This brief records a search among 11 crystals that contain phosphorus for a minimum optical phonon frequency of 384.09 cm⁻¹ (tolerance 10.00 cm⁻¹). Each candidate is calculated in turn with SIESTA at the PW91 level.

Previous calculations give the following volumes per atom for the candidates.

| candidate | structure | volume per atom (Å³) |
|---|---|---|
| Sc2PCl3 | P4/mmm | 22.930 |
| Al3P2N | I-4m2 | 17.052 |
| AlInP2 | P-4m2 | 23.739 |
| Cd4PTe2Br | Pmm2 | 33.746 |
| In2AsP | R3m | 28.388 |
| KHfPBr2 | P-6m2 | 31.434 |
| B2PN | P-4m2 | 8.878 |
| WP | WC type | 14.825 |
| TaP | WC type | 15.998 |
| AlIn2Sb2P | P3m1 | 31.295 |
| InBP2 | P-4m2 | 18.456 |

Earlier results for crystals that contain phosphorus show that those with a larger volume per atom mostly have a lower minimum optical phonon frequency. This relation guides the choice of the next candidate.

1. Calculation begins with AlIn2Sb2P, which gives 38.31 cm⁻¹.
2. The result is too low, so a crystal with a smaller volume per atom is taken next: B2PN, with a volume per atom of 8.878 Å³. It gives 411.89 cm⁻¹.
3. The result is too high, so a crystal with a larger volume per atom is taken next: WP, with a volume per atom of 14.825 Å³. It gives 384.05 cm⁻¹.

Since the value is sufficiently close to the target of 384.09 cm⁻¹, this is the crystal that was being looked for. The search required three runs.